### Finding a crystal with a target density of states near the Fermi level among crystals that contain rhodium

The task is to find which of 10 crystals that contain rhodium reaches a density of states near the Fermi level of 0.848 states/eV per atom ±0.020 states/eV per atom. Candidates are run one by one with PBE in ABINIT.

Previous calculations provide the mean nearest-neighbour distance for each candidate, listed below.

| candidate | mean nearest-neighbour distance (Å) |
|---|---|
| Al3Ni2Rh (P4/mmm) | 2.528 |
| Al2Rh (P4/mmm) | 2.552 |
| Al4Pt3Rh (R3) | 2.578 |
| TaRh2Ir (P4/mmm) | 2.752 |
| Co2RhW (P4/mmm) | 2.603 |
| TiRh (P4/mmm) | 2.704 |
| BaRh2B2 (I4/mmm) | 2.383 |
| Al3Co2Rh (P4/mmm) | 2.500 |
| AlRh (CsCl type) | 2.599 |
| TaCo2Rh (P4/mmm) | 2.633 |

Earlier results for crystals that contain rhodium show that a larger mean nearest-neighbour distance mostly goes with a higher density of states near the Fermi level, which guides the choice here. First up: Al2Rh, giving 0.423 states/eV per atom. Too low. A larger mean nearest-neighbour distance should help, so the next candidate is TiRh, with a mean nearest-neighbour distance of 2.704 Å. It gives 1.265 states/eV per atom. By a linear estimate the target needs a mean nearest-neighbour distance of about 2.629 Å. I ran TaCo2Rh (2.633 Å), the nearest remaining, and got 0.862 states/eV per atom. It matches 0.848 states/eV per atom, which ends the search after three runs.